The task is to find the biaxial strain in the (010) plane at which Sn2S3 (Pnma) has a density of 4.46 g/cm³, to within 0.01 g/cm³. I use rVV10 in the unnamed plane-wave code for the runs. The available settings are 0, +1, +2 and +3 %. I cannot run the calculation at any other value.

Starting at 0 %, I get 4.52 g/cm³. So far the result has been too high. Stretching a crystal usually lowers its density, which is why I chose +2 % for the next run. The result was 4.38 g/cm³. From the last two runs, a linear estimate gives roughly +0.9 %. I use +1 %, as close as the settings allow, and get 4.45 g/cm³. This result is close enough to the target of 4.46 g/cm³, and I end the search after three runs.

Below is the full list of runs described above, from first to last.

| strain (%) | density (g/cm³) |
|---|---|
| 0 | 4.52 |
| 2 | 4.38 |
| 1 | 4.45 |